Calculations with r2SCAN in VASP, carried out for one candidate at a time, are used to find which of 9 point defects in crystals that contain cadmium has a change in volume per atom of −1.27 % within 0.20 %. The table below lists the distance to the site's neighbours of each candidate, taken from earlier calculations.

| candidate | crystal structure | defect | mean distance to neighbours (Å) |
|---|---|---|---|
| Cd3Se2S | P3m1 | 8.33% Sb | 2.756 |
| Cd3HgS4 | Amm2 | Ag-doped, cell of 32 atoms | 2.513 |
| ZnCdTe2 | P-4m2 | 25% Bi | 3.037 |
| CdTe | zinc blende | 25% Si | 2.593 |
| Cd2SeS | P3m1 | Sb-doped, cell of 36 atoms | 2.748 |
| CdGeP2 | I-42d | As-doped, cell of 32 atoms | 2.524 |
| Cd3Hg2Te5 | R3m | 16.7% Ga | 2.733 |
| Cd2Hg3Te3Se2 | Cm | P-doped, cell of 30 atoms | 2.499 |
| CdHgS2 | R3m | I-doped, cell of 28 atoms | 3.055 |

The choice of candidates rests on a trend seen in earlier results for point defects in crystals that contain cadmium, where a larger distance to the site's neighbours mostly comes with a larger change in volume per atom. As-doped CdGeP2 is taken first and gives 0.75 %. Since the result is too high, P-doped Cd2Hg3Te3Se2 is chosen next for its smaller distance to the site's neighbours (2.499 Å). Its calculation yields −1.30 %. This crystal thus meets the target of −1.27 % within the tolerance and ends the search after two runs.